## Picking a candidate from crystals that contain copper with a given effective hole mass

To find which of 15 crystals that contain copper has an effective hole mass of 0.336 mₑ within 0.040 mₑ, I calculated the effective hole mass for one candidate at a time with PBEsol in the unnamed code.

Here are the minimum direct gaps of the candidates, taken from calculations done before:

```
candidate         structure  minimum direct gap (eV)
AlGaCu2SeS3              P1                     1.03
Ga2Cu2Te3S               C2                     0.41
Cs2CuAgO2              C2/m                     1.25
Cu2S               P4_32_12                     0.95
AlGaCu2Te2Se2            C2                     0.40
TiZnCu2Se2S2           Fmm2                     0.61
AlCuS2                I-42d                     1.73
BeCuN                P2_1/c                     0.96
LiCu7O4                C2/m                     0.93
Al2CuPSe2             I-4m2                     0.92
NaCuH2O2                 C2                     2.27
Y2CuPSe2              I-4m2                     1.11
LiCuS          half-Heusler                     0.95
Cu3AgO2                R-3m                     0.81
Be2InCuS4             I-42m                     1.63
```

Earlier results for crystals that contain copper show that those with a larger minimum direct gap mostly have a larger effective hole mass. That is a useful guide when choosing the next candidate.

1. Starting with AlGaCu2Te2Se2, the result is 0.169 mₑ.
2. That is too low, so the next candidate should have a larger minimum direct gap: TiZnCu2Se2S2, with 0.61 eV. It gives 0.802 mₑ.
3. A straight line through the last two results puts the target at a minimum direct gap of about 0.46 eV. Of the remaining candidates, Ga2Cu2Te3S comes nearest (0.41 eV), and it gives 0.180 mₑ.

Here is where things stand after three runs: no match. The rule we searched by, together with what the runs gave, puts the minimum direct gap of the wanted crystal somewhere from 0.41 eV to 0.61 eV. None of the remaining untried candidates sits in that range. Of everything computed, Ga2Cu2Te3S came nearest, with 0.180 mₑ.